Our aim is a density of 5.45 g/cm³ for ZnTe (wurtzite), within 0.01 g/cm³, by choosing the biaxial strain in the (11-20) plane. We find the right setting through r2SCAN calculations done with the unnamed code. Only the following settings can be computed: 0, +1, +2 and +3 %.

We start with 0 % and obtain 5.61 g/cm³.

We know that stretching a crystal usually lowers its density. With the current value too high, this points to +2 % as the next setting, and the run there gives 5.46 g/cm³.

This value is close enough to the target, so the search is finished.